### Adjusting the volume per atom of PbSe (rock salt) by share of Pb replaced by Ge

At which share of Pb replaced by Ge does PbSe (rock salt) have a volume per atom of 24.76 Å³, within 0.40 Å³? Calculations with PBE in VASP 6.6.1 provide the answer. It is worth keeping in mind that the runs are limited to a fixed set of settings, namely 0, 25, 50, 75 and 100 %.

The first run, at 50 %, gives 26.66 Å³.

That is too high, and a single run does not show which way to move, so a second run follows at 75 %. It gives 24.78 Å³.

With this value inside the tolerance, the search is complete after two runs.